# A crystal with a set band gap among crystals of space group Pm that contain nitrogen

Looking among 10 crystals of space group Pm that contain nitrogen for a band gap of 2.155 eV within 0.090 eV. Band gap is calculated for one candidate at a time, with LDA in CP2K 2026.2. Structures were relaxed beforehand with PBE.

The candidates, with mean atomic mass as already known:

| candidate | mean atomic mass (u) |
|---|---|
| AlGa3In4PN7 | 52 |
| Zr3Si3N8 | 34 |
| Al2GaN3 | 28 |
| Sc4Ga3PN8 | 33 |
| AlGa3In4SbN7 | 57 |
| Al4GaInN6 | 31 |
| AlGa3In4AsN7 | 54 |
| Al2InN3 | 35 |
| Sc3AlN4 | 27 |
| ZrSi3Ge2N8 | 31 |

In earlier results for crystals of space group Pm that contain nitrogen, the band gap is mostly smaller when the mean atomic mass is higher. This is used to pick candidates. Beginning with Sc4Ga3PN8, the result is 0.000 eV. The value lies below the target, and a candidate with a lower mean atomic mass is taken: Al2GaN3 (28 u), which gives 3.051 eV. The result is too high, so Al4GaInN6 follows, its mean atomic mass higher at 31 u. Result 2.081 eV. It is within tolerance, so this is the crystal sought.